**Which of the crystals of space group Cmcm that contain oxygen has the minimum direct gap we are after?**

Here we search for a minimum direct gap of 2.434 eV, within 0.070 eV, among 8 crystals of space group Cmcm that contain oxygen. Candidates are calculated one at a time with vdW-DF-cx in SIESTA.

For every candidate, the mean atomic mass is known in advance. Here are the values:

```
candidate,mean atomic mass (u)
NaNbSe2O7,35.1
NbCuSe2O7,38.8
TaNbO5,50.6
WO3,58.0
LiNbSe2O7,33.6
MgGeO3,29.0
NbAgSe2O7,42.8
NbAuSe2O7,50.9
```

Among crystals of space group Cmcm that contain oxygen, earlier results show the minimum direct gap mostly falling as the mean atomic mass rises: a higher mean atomic mass usually means a smaller minimum direct gap. This guides the search.

For TaNbO5, our first candidate, the calculation gives 1.193 eV.

Since we are below the target, we move to a lower mean atomic mass and try LiNbSe2O7, with a mean atomic mass of 33.6 u. This gives 2.369 eV.

The result is within the tolerance, and this crystal is the one the search was after.